Searching crystals of space group Amm2 that contain tin for a given density

The question is which of 11 crystals of space group Amm2 that contain tin has a density of 9.28 g/cm³, within 0.30 g/cm³. I calculated the density with PET-OMat-S in UPET 0.3.1, one candidate at a time.

The table lists the mean atomic mass of each candidate, which was known beforehand:

\begin{tabular}{lr}
\hline
candidate & mean atomic mass (u) \\
\hline
Si3Ge3SnC & 54 \\
Si5Sn3 & 62 \\
Si6GeSn & 45 \\
PbSnS2 & 98 \\
SiGe3SnPb2C & 99 \\
Si3Ge2SnC2 & 47 \\
ReSnO5 & 55 \\
ZnIn2SnP4 & 67 \\
CuAg3Au2Sn2 & 127 \\
Rb2CaSnBrCl5 & 59 \\
Mg14SnSb & 36 \\
\hline
\end{tabular}

The earlier results for crystals of space group Amm2 that contain tin point to a trend: a higher mean atomic mass mostly goes along with a higher density. That's what guides the choice here.

PbSnS2 comes first, at 6.17 g/cm³.

Too low. Moving to a higher mean atomic mass, the next candidate is CuAg3Au2Sn2 (127 u), which gives 11.28 g/cm³.

That's above the target. Next is SiGe3SnPb2C, whose mean atomic mass is lower at 99 u, and it gives 6.39 g/cm³.

After three runs, I have to report that the search came up empty. The results and the search rule both point to a mean atomic mass somewhere between 99 u and 127 u, and there's no untried candidate in that interval. CuAg3Au2Sn2's value of 11.28 g/cm³ was the nearest we got.